**A search through crystals of three elements for a specific shear modulus**

Out of 13 crystals of three elements, the goal is one with a shear modulus of 26.3 GPa, within 4.0 GPa. Candidates are calculated one after another with PET-OMat-S in UPET. For each candidate, the volume per atom is known from earlier work. The table lists them.

```
candidate          volume per atom (Å³)
TaMnB2 (Amm2)                     10.04
GaIn3Bi4 (P-43m)                  38.80
TiGa5Fe2 (I4/mmm)                 14.40
TaCo3Cu2 (Cm)                     12.30
Al2PN (Pmn2_1)                    14.90
NiIrSi2 (Pmm2)                    12.79
NbMnGe2 (P2_1)                    15.90
NbRuB (P-62m)                     12.44
CoNi6Pt (Pmm2)                    11.50
CoNi2Cu2 (I4/mmm)                 11.19
LiAsSe2 (R-3m)                    20.84
TlFe3S3 (P6_3/m)                  19.15
Si3GeC2 (C222_1)                  13.51
```

For crystals of three elements, previous results suggest that the volume per atom and the shear modulus tend to move in opposite directions. So a candidate with a larger volume per atom is likely to have a lower shear modulus.

I started with NbMnGe2, which gives 60.8 GPa. That is too high, so the next candidate should have a larger volume per atom: LiAsSe2, with 20.84 Å³. It gives 27.3 GPa. So this crystal is the one, found after two runs.